## On the pressure required for a given mean nearest-neighbour distance of HfSn2S6 (C2/m)

For HfSn2S6 (C2/m), the pressure is sought at which the mean nearest-neighbour distance comes to 2.531 Å, within 0.001 Å. Each run is a calculation with PBE+D3(BJ) in VASP 6.6.1. The set of settings at which calculations were possible is limited to 0, 1.5, 3, 4.5 and 6 GPa.

The first calculation, at 0 GPa, gives 2.559 Å. The search has so far produced a value that is too high. As pressure usually brings the atoms closer together, the next run is made at 3 GPa, which returns 2.541 Å.

On a linear estimate from the last two points, the target should be reached at roughly 4.7 GPa. At 4.5 GPa, the nearest setting available, the calculation gives 2.534 Å. The last step moved the value in the right direction but not far enough, so the next calculation goes further, to 6 GPa. It gives 2.527 Å. No available setting meets the target. The target of 2.531 Å lies between the results for the neighbouring settings 4.5 GPa and 6 GPa, yet neither result falls within the tolerance. The closer of the two is 4.5 GPa, with 2.534 Å. Linear interpolation between them reaches the target at approximately 5.1 GPa.